Determination of the biaxial strain in the (111) plane giving a set density for GaP (zinc blende)

For GaP (zinc blende), which biaxial strain in the (111) plane gives a density of 4.068 g/cm³ within 0.010 g/cm³? Calculations with PBEsol in Quantum ESPRESSO decide. The admissible settings are -1.5, 0, +1.5 and +3 %, and no others.

At 0 %, the first run gives 4.159 g/cm³.

The value is too high. Given that stretching a crystal usually lowers its density, the appropriate next setting is +1.5 %. The run with +1.5 % gives 4.066 g/cm³. The result lies within the tolerance around the target 4.068 g/cm³. The search stops after two runs.